Determination of the share of Ti replaced by Nb at which Ti4CN3 (Pm-3m) attains a given lattice parameter a

The lattice parameter a of Ti4CN3 (Pm-3m) is to be brought to 4.286 Å, with a tolerance of 0.002 Å, by varying the share of Ti replaced by Nb. All values are obtained from PET-MAD-S 1.6 calculations in UPET. It is assumed that runs are possible at 0, 6.25, 12.5 and 25 % and at no other settings.

At 25 %, the calculation yields 4.309 Å.

The value from the first run, made at a limiting setting, is too high. The search is thus confined to one side, and 12.5 % is tried next, giving 4.286 Å.

The target of 4.286 Å is thus met within the tolerance, and the search is complete after two runs.